# Worked exercise: finding the pressure that gives ZnO (wurtzite) a chosen change in volume per atom

The change in volume per atom of ZnO (wurtzite) depends on the pressure. We look for the pressure at which it equals −3.6 %, within 0.2 %. All runs use PBEsol in VASP. Runs are possible only at the settings 2, 4, 6 and 8 GPa.

Step 1: run at 2 GPa. The value is −1.3 %. The first setting lies at the end of the range. Its value is too high. So the search continues on the one side that is left, with 6 GPa. This gives −3.7 %. The value matches the target within the tolerance. The search is complete after two runs.